### Crystals of space group P-6m2 that contain oxygen: selecting by minimum direct gap

Question: which of 8 crystals of space group P-6m2 that contain oxygen has a minimum direct gap of 4.24 eV, within 0.06 eV? The minimum direct gap is calculated with G0W0@PBEsol in VASP, one candidate at a time. The atomic positions and cells were relaxed with PBEsol before this step. Candidates and their known mean atomic mass:

| candidate | mean atomic mass (u) |
|---|---|
| GaInBi2O6 | 69.8 |
| Y2GaInO6 | 45.8 |
| Y2AlGaO6 | 37.1 |
| Y2ScAlO6 | 34.6 |
| Sc2GaInO6 | 37.0 |
| MgZnO2 | 30.4 |
| Sc2AlGaO6 | 28.3 |
| AlGaIn2O6 | 42.2 |

Earlier data on crystals of space group P-6m2 that contain oxygen help here. Those with a higher mean atomic mass tend to have a smaller minimum direct gap. So the mean atomic mass points to the next candidate.

The search begins with GaInBi2O6, whose minimum direct gap is 2.78 eV.

The result is below the target. So the next pick is Y2GaInO6, with a lower mean atomic mass of 45.8 u. It gives 4.21 eV.

The result is within the tolerance. The search ends with this crystal.